Selecting one of the crystals that contain silicon by its longitudinal speed of sound

Goal: among 9 crystals that contain silicon, find one with a longitudinal speed of sound of 5.5 km/s within 0.1 km/s. The longitudinal speed of sound is computed with PBEsol in GPAW for one candidate after another.

Known values of the mean atomic mass for all candidates:

\begin{tabular}{lrr}
\hline
candidate & structure & mean atomic mass (u) \\
\hline
CdAg2SiS4 & I-42m & 61 \\
SrSi2 & P4\_332 & 48 \\
Si7Sn & Amm2 & 39 \\
Si11Ge & Pmm2 & 32 \\
Si6Ge5C & P31m & 45 \\
ZnSiO3 & R-3c & 28 \\
Si9Ge & I-4 & 33 \\
CdCu2SiSe2S2 & Fmm2 & 61 \\
SiGe2Sn & P-4m2 & 73 \\
\hline
\end{tabular}

Earlier results for crystals that contain silicon show that those with a higher mean atomic mass mostly have a lower longitudinal speed of sound. This relation guides the choice among the candidates.

I began with SiGe2Sn. Its longitudinal speed of sound comes out as 4.9 km/s.

Since the result is below the target, I picked a crystal with a lower mean atomic mass: CdAg2SiS4, at 61 u. It gives 4.5 km/s.

Contrary to the rule, CdAg2SiS4 ends up further from the target. Mean atomic mass does not decide everything, and the search goes on. Since the result is below the target, I picked a crystal with a lower mean atomic mass: SrSi2, at 48 u. It gives 5.5 km/s.

This crystal meets the criterion, so I stopped after three runs.